### Finding the biaxial strain in the (0001) plane that gives Co2Cu2Ag (R-3m) a target volume per atom

Target: a volume per atom of 13.244 Å³ for Co2Cu2Ag (R-3m), within 0.030 Å³. I vary the biaxial strain in the (0001) plane and calculate with PBE, using VASP. The available settings are -1.2, 0, +1.2 and +2.4 %, and nothing in between.

At 0 % the result is 12.828 Å³. Current result: too low. Because stretching a crystal usually gives it more volume, the next setting is +1.2 %. It gives 13.031 Å³. From a straight line through the last two runs: about +2.5 %. Next run at +2.4 %, the closest I can use. Result: 13.230 Å³. That is within the tolerance, so I stop here.